# Electron affinity of SiO2 (P3_221) as a function of thickness of a film with (0001) faces, and where it meets the target

The task was to find, by calculation with PBE in Quantum ESPRESSO 7.5, the thickness of a film with (0001) faces at which SiO2 (P3_221) has an electron affinity of 4.69 eV within 0.01 eV. Keep in mind that we can run it at 7.4, 11, 14.7 and 18.4 Å, and at no other setting.

The first setting tried was 7.4 Å, and it gave 4.89 eV. Next comes 11 Å, with a result of 4.69 eV. The reason for this choice is that the first run, at an end of the available settings, gave a value that was too high, which leaves only one side open. With 4.69 eV at 11 Å, the target is met. In all, this took two runs.